## Finding among crystals that contain aluminium a crystal with a given effective electron mass

The target is an effective electron mass of 1.64 mₑ, within 0.04 mₑ, and the candidates are 11 crystals that contain aluminium. Calculations with revPBE+D3(BJ) in CP2K 2026.2 are run for one candidate after another. The calculations start from structures that were relaxed earlier with r2SCAN.

For each candidate, the band gap is already known from previous calculations and is listed below.

| candidate | band gap (eV) |
|---|---|
| Al2SnPbO6 (I-42m) | 0.383 |
| AlInO3 (Cm) | 2.175 |
| AlInSe3 (Cm) | 0.688 |
| AlInPO5 (P1) | 3.137 |
| AlIn2As3 (Pm) | 0.323 |
| AlInS3 (Cm) | 1.488 |
| Al2Ga3InAs6 (Pm) | 0.623 |
| Al2PO5 (P-1) | 3.716 |
| AlGaInAs3 (Pm) | 0.475 |
| Al2GaIn3As6 (Pm) | 0.315 |
| AlGa2As3 (Pm) | 0.921 |

In earlier results for crystals that contain aluminium, the effective electron mass mostly rises with the band gap, so that a larger band gap goes with a larger effective electron mass. The candidates are chosen accordingly.

The first calculation is for Al2SnPbO6. Its effective electron mass comes out as 0.71 mₑ. Since the value is too low, a candidate with a larger band gap is chosen next. This is AlInO3, whose band gap is 2.175 eV, and its result is 0.27 mₑ. With AlInO3, the result moved away from the target instead of toward it. The band gap is a useful guide but not a complete one, and the search continues. Because the value is too low, the search turns to Al2PO5, which has a larger band gap (3.716 eV). The calculation gives 1.65 mₑ. This crystal is the one that was looked for, so the search ends here.